Biaxial strain in the (0001) plane as a means of setting the mean nearest-neighbour distance of Si6GeC (R3)

For Si6GeC (R3), we seek the biaxial strain in the (0001) plane that brings the mean nearest-neighbour distance to 2.106 Å, allowing a deviation of 0.002 Å. The values come from VASP calculations with r2SCAN. Calculations are available at -3, -2, -1 and 0 % and at no other settings.

The search opens with a run at 0 %, which gives 2.134 Å. It is known that stretching a crystal usually moves its atoms apart. Given a value that is too high, the search turns to -1 %, where the result is 2.123 Å. Fitting a straight line to the last two runs gives an estimate of about -2.5 % for the target. With -3 % as the nearest available setting, the result is 2.101 Å. At -2 %, between -3 % and -1 %, whose results enclose the target, the calculation gives 2.112 Å. For the target of 2.106 Å, the search ends without a match. The adjacent settings -3 % and -2 % fall on either side of it, neither within the tolerance. Closest is -3 %, at 2.101 Å, and a straight line between the two results meets the target near -2.5 %.

For reference, the table below lists every run in the sequence in which it was made.

```
strain (%)  mean nearest-neighbour distance (Å)
0                                         2.134
-1                                        2.123
-3                                        2.101
-2                                        2.112
```